For TiPd2IrSi4 (Pm) I look for the biaxial strain in the (001) plane that brings the density to 8.28 g/cm³, give or take 0.01 g/cm³, using PBEsol in VASP. Runs are possible at -2, -1, 0, +1 and +2 % only, so I have to work with those points.

The first setting I try is 0 %. Result: 8.32 g/cm³. The value so far is too high. Since stretching a crystal usually lowers its density, I moved to +2 %, which gives 8.18 g/cm³. Taking the last two points as a straight line puts the target at roughly +0.6 %, so I go to +1 %, the nearest setting. It gives 8.25 g/cm³. No setting reaches 8.28 g/cm³ within the tolerance. The neighbouring settings 0 % and +1 % give results on either side of it, but neither is close enough. The closest is +1 %, at 8.25 g/cm³. A straight line between the two results reaches 8.28 g/cm³ at about +0.6 %.